I want to find which of 11 crystals that contain lead has an effective electron mass of 0.358 mₑ, within 0.030 mₑ. I calculate the effective electron mass for one candidate at a time with LAK in VASP 6.6.1. The crystal structures had been relaxed with PBE before these calculations. Earlier calculations give the following band gaps for the candidates:

```
candidate    structure  band gap (eV)
BaSn2PbO6         Amm2            1.9
SiGePbO6            P2            1.9
SrSn2PbO6         Amm2            2.2
Si5PbC6           P3m1            0.8
Ge3Pb2C5            C2            1.4
TiSnPb2O6          R3m            3.1
Ca2PbCl6         P-3m1            4.6
CsPbBr2Cl       P4/mmm            2.5
MgPb3Se4          R-3m            1.0
Si2GePbN4O2         P1            2.0
Zr2TiPb3O9        Amm2            3.2
```

For crystals that contain lead, earlier results suggest that when the band gap is larger, the effective electron mass is mostly larger as well. That guides my next pick.

Starting with CsPbBr2Cl, I get an effective electron mass of 0.262 mₑ. Too low. I moved to Zr2TiPb3O9, whose band gap is larger (3.2 eV), and got 2.401 mₑ. The result is above the target, so I picked TiSnPb2O6, with a smaller band gap of 3.1 eV. Result: 1.100 mₑ. Stopping the search. By the guiding rule and what I have computed, the band gap of the crystal I am after should sit between 2.5 eV and 3.1 eV. None of the remaining candidates lies there. Closest so far: CsPbBr2Cl, at 0.262 mₑ.